Matching a target change in volume per atom within point defects in crystals that contain zirconium

Which of 11 point defects in crystals that contain zirconium reaches a change in volume per atom of 4.4 % within 0.2 %? We answer this by calculating each candidate in turn with PBE+D3(BJ) in GPAW. The table below lists the distance to the site's neighbours of every candidate from earlier calculations.

| candidate | crystal structure | defect | mean distance to neighbours (Å) |
|---|---|---|---|
| ZrHfBr3Cl3 | P31m | 16.7% Se | 2.550 |
| Zr2HfSeS5 | P3m1 | Br-doped, cell of 36 atoms | 2.777 |
| Zr2HfSe6 | P-3m1 | 25% Nb | 2.639 |
| ZrBr3 | P6_3/mcm | 25% Ti | 2.618 |
| ZrHf2S6 | P-3m1 | I-doped, cell of 36 atoms | 2.929 |
| ZrSn3Se8 | P-3m1 | 6.25% I | 3.045 |
| Zr2Sn2SeS7 | P3m1 | 16.7% Sb | 2.629 |
| ZrHf2Te2Se4 | C2/m | 25% Sb | 2.910 |
| ZrHf2Se3S3 | P3m1 | V-doped, cell of 36 atoms | 2.495 |
| ZrSnS4 | P3m1 | 25% Sb | 3.053 |
| ZrSn3Se4S4 | P3m1 | Sb-doped, cell of 36 atoms | 2.921 |

Earlier results for point defects in crystals that contain zirconium show that those with a larger distance to the site's neighbours mostly have a larger change in volume per atom. This guides the choice of candidates.

Our first calculation, on Zr2Sn2SeS7 with 16.7% Sb, returns 0.2 %. Too low. The next candidate, ZrSn3Se8 with 6.25% I, has a larger distance to the site's neighbours (3.045 Å) and yields 3.9 %. The value falls short, so we move to ZrSnS4 with 25% Sb, with a larger distance to the site's neighbours of 3.053 Å. It returns 4.3 %. This crystal is the one the search looks for, so it ends here.